At which share of Pt replaced by Rh does the lattice parameter a of Pt (fcc) come to 3.83 Å, to within 0.01 Å? Calculations with PET-OMat-S in UPET are used to find out. Settings other than 0, 25, 50, 75 and 100 % cannot be run.

A first calculation at 75 % yields 3.86 Å. This is above the target. Since one run does not show which direction to take, a second run is made at 100 %. It gives 3.83 Å. The result is within the tolerance, so no further runs are needed. Total: two runs.